Our question: which of 9 crystals of space group Pmmm has a net spin moment per atom of 1.17 μB, within 0.05 μB? We calculate the net spin moment per atom for one candidate at a time, with PBE+U in VASP.

Before we start, here is the volume per atom of each candidate, taken from earlier calculations.

```
candidate    volume per atom (Å³)
SrCaNi2O4                   13.10
Sr2LaMn3O7                  14.50
Eu2Zn5Ni5                   16.12
Ba2YNi3O7                   13.62
Gd3Pd4As2P2                 19.25
Ca2LaMn3O7                  13.86
Ba2LaMn3O7                  15.27
GdYNi10                     13.61
LaGdCo10                    14.23
```

Among crystals of space group Pmmm, a larger volume per atom mostly goes with a larger net spin moment per atom. This guides our choice. Our first calculation is for SrCaNi2O4. It gives 0.00 μB. With the result below the target, the search moved to Eu2Zn5Ni5, whose volume per atom is larger at 16.12 Å³, and obtained 1.18 μB. We have found the crystal we were looking for. The search is over.